In this part we want to find the pressure at which the volume per atom of Al2GaBAs4 (Cm) reaches 21.42 Å³, within 0.07 Å³. To answer this we ran calculations with PBE in GPAW. The runs were limited to 0, 1, 2 and 3 GPa, so no other settings were available to us.

We started at 0 GPa and got 21.64 Å³. So far the value is too high. We know that pressure lowers the volume per atom, so the next step was 2 GPa, which gave 20.85 Å³.

The linear estimate from the last two runs is about 0.6 GPa. We used 1 GPa, the nearest available setting, which gives 21.27 Å³. So the search ends without a match. The results for the neighbouring settings 0 GPa and 1 GPa bracket 21.42 Å³, but both are outside the tolerance. We report 1 GPa, which is closest with 21.27 Å³. A straight-line estimate between the two gives about 0.6 GPa.